**Matching a wanted transverse speed of sound within a set of crystals of space group P-6m2**

Among 11 crystals of space group P-6m2, one was sought whose transverse speed of sound came to 1.8 km/s, to within 0.1 km/s. The candidates were calculated one by one with PET-OMAD-S, using UPET. Previous calculations supplied the volume per atom of all candidates, which are set out in the following table.

```
candidate,volume per atom (Å³)
ZrHfTiN3,10.810
ZrHfNb2N4,10.964
KIn6Ag4,23.126
Mo2SiC,12.225
Ta6AlGeC4,12.987
ZrTiC2,11.259
Sc7Ti,22.548
Zr3MoN4,11.178
TiNb4AlC2,14.512
Al3Ni,14.187
Ta6AlSiC4,12.852
```

The selection was guided by earlier results for crystals of space group P-6m2, in which the transverse speed of sound was mostly lower where the volume per atom was larger. The first crystal calculated was ZrHfNb2N4. Its transverse speed of sound came out at 3.8 km/s. This was too high, so a crystal with a larger volume per atom was taken next: KIn6Ag4, whose volume per atom was 23.126 Å³. It gave 1.6 km/s. A straight line through the last two results put the target at a volume per atom of about 22.020 Å³. Of the candidates left, Sc7Ti came nearest, at 22.548 Å³, and it gave 3.0 km/s. The search concluded after three runs without identifying the crystal. The interval from 22.548 Å³ to 23.126 Å³ was where its volume per atom should have fallen, as judged from the results and the rule that had directed the search. None of the untried candidates had a value in that range. The closest value recorded was 1.6 km/s, belonging to KIn6Ag4.